Tuning the band gap of MgZnO2 (Pmmn) through the strain along [001] under uniaxial stress

The question was what strain along [001] under uniaxial stress brings the band gap of MgZnO2 (Pmmn) to 1.810 eV, give or take 0.010 eV. I searched for the answer with PBE in VASP 6.6.1. Runs are possible only at 0, +1.2, +2.4 and +3.6 %.

At 0 %, the first result was 1.877 eV. The value from my first run was too high, and that run had used the last setting available in that direction. That left one side only, so I tried +1.2 % and got 1.810 eV. Close enough to the target, so I stopped here.